Target: a film height of 6.84 Å ± 0.01 Å for ScSbTe2Se (single layer). Setting varied: biaxial strain in its plane. Method: LDA, run in CP2K. Only the settings 0, +1, +2 and +4 % are available for runs.

At +4 % the first run gives 6.63 Å.

Since the first run sat at one end of the range and came out too low, only the settings on the opposite side are left. +1 % is next and gives 6.84 Å.

This matches the target of 6.84 Å within the tolerance, so the search ends after two runs.